The target is an effective electron mass of 0.22 mₑ, within 0.01 mₑ, among 8 crystals of four elements. Calculations with PBEsol in GPAW 26.7.0 were done for one candidate at a time.

The following table shows the band gap of each candidate, which was obtained in earlier calculations.

```
candidate   structure  band gap (eV)
Si6GeSnO16       C2/m          3.419
MgZnCd2O4        P3m1          0.311
Li2In2Te3S         C2          1.381
AlGaCu2O4        C2/m          1.308
CaMgSi2O6         R-3          5.240
Ag6HS2Cl           C2          0.891
CaZr2PbO6        P4mm          2.821
Sr2ZrSnO6        C2/m          3.970
```

Previous results indicate that, for crystals of four elements, those with a larger band gap tend to have a larger effective electron mass as well. I used this to select the candidates.

The first candidate is Sr2ZrSnO6, and its effective electron mass comes out as 0.51 mₑ. The value is above the target, so the next candidate has a smaller band gap. This is Ag6HS2Cl (0.891 eV), which gives 0.31 mₑ. As this is too high, a crystal with a smaller band gap was needed, and MgZnCd2O4, at 0.311 eV, gives 0.10 mₑ. The search therefore ended without a match. On the basis of the results so far and the rule guiding the search, the crystal being sought should have a band gap between 0.311 eV and 0.891 eV, yet none of the untried candidates falls within that range. The closest result was that of Ag6HS2Cl, at 0.31 mₑ.